At which biaxial strain in the (10-10) plane does the volume per atom of Ga3In3As2N4 (P3m1) reach 16.78 Å³, within 0.02 Å³? PET-OMAD-S calculations in UPET answer this. The answer is limited to the computed settings, which are -1, -0.5, 0, +0.5 and +1 %.

The search begins at 0 % with a result of 16.95 Å³.

The current result is too high, and stretching a crystal usually gives it more volume. The search therefore moves to −1 %. This gives 16.77 Å³.

This value is close enough to 16.78 Å³, so no further runs are needed. Total: two runs.

Interpolation between the runs puts the exact value of 16.78 Å³ at about −0.944 %.